At what biaxial strain in the (001) plane does the strain normal to the plane of In8As5P3 (Pm) reach -1.287 %, within 0.100 %? Calculations with PBEsol in VASP answer the question. The calculations could be run only at -2, -1, +1 and +2 %.

The search begins at -2 %, which gives 1.275 %. The value stands too high at this point. Because a crystal that is stretched in a plane usually gets thinner across it, the right move is clear. The search goes to -1 %. There it finds 0.621 %. A linear estimate from the last two runs puts the target near +1.9 %. We run at +2 %, the nearest setting. The result is -1.329 %. This result is close enough to the target of -1.287 %. The search is over after three runs.